Which of 13 crystals that contain arsenic has a refractive index of 2.399, within 0.050? The candidates are calculated one by one with r2SCAN in the unnamed code.

The band gap of each candidate is known from earlier calculations and is listed below.

```
candidate	structure	band gap (eV)
RbAsF6	R-3	6.646
AlGa2AsN2	C222_1	1.336
Al5As2P3	I-4m2	1.783
Ac4AsPH4Br2	C2/m	1.899
Mg2Ge2As3P	C2	1.460
Al2AsP	R3m	1.737
Ba3As2O8	R-3m	5.166
Al3GaAsP3	Cm	1.847
Sc3AgAs2Se2	P-4m2	1.347
Zr2As3PS12	Pm	1.423
Al5AsN4	I-4	2.379
Zr2AsP3S12	Pm	1.698
MgSiAs2	I-42d	1.526
```

The choice is guided by earlier results for crystals that contain arsenic, in which those with a larger band gap mostly have a lower refractive index. The search begins with Al2AsP, which gives 2.785. This is too high, so a crystal with a larger band gap is taken next: Ac4AsPH4Br2, whose band gap is 1.899 eV. It gives 2.575. Since the value is too high, a candidate with a larger band gap follows, namely Ba3As2O8 with 5.166 eV. The calculation gives 1.813. A straight line through the last two results puts the target at a band gap of about 2.654 eV. Of those left, Al5AsN4 comes nearest (2.379 eV), and it gives 2.357. The result matches the target of 2.399, so this is the crystal that was looked for.